The question is at which share of Te replaced by Se the mean nearest-neighbour distance of WTe2 (P6_3/mmc) reaches 2.720 Å, within 0.009 Å. I answered it with calculations using LDA in SIESTA. As for the grid, it covers 0, 25, 50, 75 and 100 % and nothing in between, since no other settings could be run.

At 50 %, the first calculation comes out at 2.601 Å. That is too low, and one run doesn't show which way to go, so the second run is at 0 %. It gives 2.718 Å. Close enough: the result is within tolerance, and two runs were needed in total.